### Adjusting biaxial strain in the (001) plane to reach a chosen electronic permittivity in GeC (zinc blende)

Aim of this series: the biaxial strain in the (001) plane giving GeC (zinc blende) an electronic permittivity of 8.040 within 0.020, found from runs with PBEsol in VASP 6.6.1. We could run the calculations at 0, +1, +2 and +3 %, and at no other settings.

The first run, at 0 %, gave 7.955. The result of the first run, made at an end of the range of settings, was too low. That left only the settings on one side. +2 % was tried next and gave 8.166. A straight line through the last two runs reached the target at about +0.8 %. The nearest available setting was +1 %, which gave 8.052. The search ended here, since the result was inside the tolerance. Total: three runs.